We sought the biaxial strain in the (0001) plane at which the density of ZnSiN2 (R-3m) reaches 5.897 g/cm³ to within 0.010 g/cm³, using PBEsol calculations in VASP. Runs are available at -1.6, -0.8, 0, +0.8 and +1.6 % and at no other settings.

The first calculation, at +0.8 %, gave 5.819 g/cm³. The current result was too low, and given that stretching a crystal usually lowers its density, the appropriate next setting was 0 %. This run returned 5.893 g/cm³. With this value inside the tolerance, the search was concluded.